Problem: among 13 crystals of four elements, find one with a longitudinal speed of sound within 0.1 km/s of 5.9 km/s. Method: MACE-MPA-0, in MACE, calculating one candidate after another. Before the search, we gather the mean nearest-neighbour distance of each candidate from earlier calculations into a table.

| candidate | structure | mean nearest-neighbour distance (Å) |
|---|---|---|
| MnNiPdPt | Pmmm | 2.68 |
| GaIn5As4N2 | P1 | 2.28 |
| ScGa3In2N6 | Cm | 2.01 |
| GaInAu2O4 | C2/m | 2.08 |
| Gd4BiSbO4 | Pmmn | 2.52 |
| Ta2V2CN3 | C2/m | 2.06 |
| CoPd5Si2Ge | Pm | 2.41 |
| MgGeSbAs | Ama2 | 2.56 |
| Zr3Sn2Pb5O15 | R3m | 2.14 |
| CuSiAsS | R3m | 2.24 |
| TaCrWN3 | P3m1 | 2.12 |
| Ba2ScNbSe6 | Fm-3m | 2.80 |
| Mn2In8NiCu | P422 | 2.78 |

Since earlier results for crystals of four elements show the longitudinal speed of sound mostly falling as the mean nearest-neighbour distance rises, we choose candidates with this in mind.

A calculation for MnNiPdPt comes first and yields 4.7 km/s. Too low. We therefore choose GaIn5As4N2, whose mean nearest-neighbour distance is smaller (2.28 Å), and find 4.2 km/s. Here the guide fails, since GaIn5As4N2 moved away from the target. The mean nearest-neighbour distance is only part of the story, so we keep searching. Since the value is too low, we look for a smaller mean nearest-neighbour distance. ScGa3In2N6, at 2.01 Å, gives 5.9 km/s. That matches the target of 5.9 km/s, and the search is complete.